I want to find the pressure at which HfC (rock salt) has a lattice parameter a of 4.5822 Å, within 0.0040 Å. For this, I run PBEsol calculations in CP2K. I can run the calculations only at the following settings: 0, 4, 8 and 16 GPa.

Run 1 is at 0 GPa. It gives 4.6072 Å.

So far the value is too high. It is known that pressure usually shortens the lattice parameters. I therefore choose 4 GPa as the next setting and obtain 4.5836 Å. This is close enough to 4.5822 Å, so no further run is needed.